For PtS2 (CdI2 type), we look for the share of S replaced by Te that brings the volume per atom to 23.062 Å³, within 0.400 Å³. The runs are done with r2SCAN+D3(BJ) in the unnamed code. Runs can only be done at 0, 25, 62.5, 87.5 and 100 %. Nothing in between is available.

At 100 %, the first calculation yields 24.805 Å³. With the first run at an extreme setting giving too high a value, there was only one way to go, and 62.5 % was run next, giving 22.254 Å³. Since the results at 62.5 % and 100 % bracket the target, we try 87.5 %, which lies in between, and obtain 24.093 Å³. The search ends without a setting inside the tolerance. 23.062 Å³ falls between the results for 62.5 % and 87.5 %. Closest: 62.5 %, with 22.254 Å³. Interpolating linearly between the two gives roughly 73 %.